### Finding the biaxial strain in the (111) plane that gives HgSe (zinc blende) a wanted volume per atom

We want the volume per atom of HgSe (zinc blende) to come to 30.48 Å³, within 0.08 Å³, by changing the biaxial strain in the (111) plane. Calculations with PET-MAD-S 1.6 in UPET show when it does. The choice is limited to -2.4, -1.2, 0, +1.2 and +2.4 %, the only settings at which runs can be made.

We start at 0 % and get 29.81 Å³.
Because stretching a crystal usually gives it more volume, a value that is too low points to +1.2 %. That run gives 30.21 Å³.
A linear estimate from the last two runs points to about +2.0 %, so we run at +2.4 %, the closest setting, and get 30.63 Å³.
The target of 30.48 Å³ lies between the results for +1.2 % and +2.4 %, yet both miss the tolerance. We therefore report +2.4 %, the closer one, with 30.63 Å³. Drawing a line between the two results, we would reach the target near +2.0 %.